The task is to find the pressure at which the volume per atom of RbKBrF (Pmmm) reaches 24.5 Å³, within 0.1 Å³. Calculations with PBEsol in VASP answer this. Calculations are available only at 0, 1, 2 and 3 GPa.

Run 1 is at 0 GPa and gives 26.6 Å³. A result that is too high calls for a change of setting. The change is chosen because pressure lowers the volume per atom. 2 GPa is taken next. It yields 24.5 Å³. The result matches the target of 24.5 Å³ within the tolerance. No further run is needed.